Screening crystals that contain gallium by minimum direct gap

Using PBE+D3 in CP2K, we searched among 11 crystals that contain gallium for one whose minimum direct gap is 3.836 eV, allowing a deviation of 0.070 eV, and calculated the candidates one by one. Before these calculations, the crystal structures had been relaxed with PBEsol.

The table below gives the mean atomic mass of each candidate, which was known before the search began.

| candidate | mean atomic mass (u) |
|---|---|
| GaInO3 (R3c) | 46.51 |
| Ga2S3 (R-3c) | 47.13 |
| Al5GaN6 (P31m) | 24.06 |
| AlGaInAs3 (Imm2) | 72.72 |
| AlGa4N5 (R3m) | 37.59 |
| GaIn3As2P2 (Cm) | 78.25 |
| GaInO3 (R-3) | 46.51 |
| AlGaSbAs (R3m) | 73.35 |
| AlGaIn2S6 (P-6m2) | 51.87 |
| Ga3AlAs4 (P3m1) | 66.98 |
| Ca2Ga2HgO6 (R-3m) | 46.93 |

Earlier results for crystals that contain gallium show that those with a higher mean atomic mass mostly have a smaller minimum direct gap, and this was used to guide the choice of candidates.

For AlGaInAs3, the first candidate, the minimum direct gap turned out to be 0.484 eV. That was lower than wanted, so the search continued with Al5GaN6, which has a lower mean atomic mass at 24.06 u. Its result was 3.793 eV. That matches the target of 3.836 eV, and the search was complete.